Using HSE06@PBE in GPAW 26.7.0, we search for the pressure that gives Ba2MgI2Cl4 (I4/mmm) a band gap of 4.501 eV, within 0.010 eV. The calculations used crystal structures that had been relaxed beforehand with PBEsol. At settings other than 0, 0.5, 1, 1.5 and 2 GPa, no runs could be done.

A first run at 0 GPa results in 4.658 eV. With the first run at the limit of the range and its value too high, only the settings on the far side were left to try. 0.5 GPa came next and gave 4.604 eV.

A straight line through the last two runs reaches the target at about 1.45 GPa. The nearest available setting is 1.5 GPa, which gives 4.500 eV. The difference from the target is within the tolerance, and the search was complete after three runs.